# Reaching a set mean nearest-neighbour distance in TaSnSeS3 (single layer) by varying the biaxial strain in its plane

I looked for the biaxial strain in its plane at which the mean nearest-neighbour distance of TaSnSeS3 (single layer) hits 2.483 Å (tolerance 0.001 Å), using PBEsol in GPAW 26.7.0. Runs are only available at 0, +1, +2 and +4 %.

A first run at 0 % gives 2.480 Å.

The value is too low, and since stretching a crystal usually moves its atoms apart, the next run uses +1 %. It gives 2.483 Å. That is close enough, so the search stops after two runs.